The question here concerns LaScIn6 (P4/mmm): what biaxial strain in the (001) plane brings its mean nearest-neighbour distance to 3.206 Å, give or take 0.002 Å? Calculations with PBEsol, carried out in VASP 6.6.1, provide the answer. For this question we are restricted to runs at 0, +1.2, +2.4 and +3.6 %.

Starting at 0 %, we obtain 3.176 Å. The result up to this point is too low. It is known that stretching a crystal usually moves its atoms apart, so the setting has to be shifted accordingly, and with +2.4 % the calculation gives 3.205 Å. With this result inside the tolerance, the search stops, having taken two runs in total.